## Candidates among crystals of two elements for a chosen basal-plane lattice thermal conductivity at 300 K

The search covers 15 crystals of two elements, and ends when a candidate with a basal-plane lattice thermal conductivity at 300 K of 220 W/(m K), within 10 W/(m K), is found. Each r2SCAN calculation is done in VASP 6.6.1. Previously calculated values of the transverse speed of sound are as follows for each candidate.

```
candidate        transverse speed of sound (km/s)
TeO3 (R-3c)                                  4.30
SiGe (P-6m2)                                 3.94
SiO2 (P3_221)                                4.11
Si7C (I-42m)                                 5.80
MoN2 (P6_3/mmc)                              5.47
AlN (R3m)                                    6.40
SiC (P6_3mc)                                 7.96
AlN (NiAs type)                              7.11
AlP (wurtzite)                               4.64
SnO2 (I4_1/amd)                              3.03
CdS (wurtzite)                               1.90
AlN (wurtzite)                               6.40
MgTe (wurtzite)                              1.90
Si5Ge (P3m1)                                 4.85
AlN (P4_2/mnm)                               5.86
```

Among crystals of two elements, a higher transverse speed of sound has mostly gone with a higher basal-plane lattice thermal conductivity at 300 K in earlier results. The search uses this to pick the next candidate. First, Si5Ge is calculated: 83 W/(m K). The value is below the target. The next candidate has a higher transverse speed of sound: AlN (R3m), at 6.40 km/s, which gives 252 W/(m K). Drawing a straight line through the two latest results gives a transverse speed of sound of about 6.11 km/s. AlN (P4_2/mnm), with 5.86 km/s, is the nearest of those remaining and gives 213 W/(m K). This is the crystal that matches 220 W/(m K), so the search finishes here.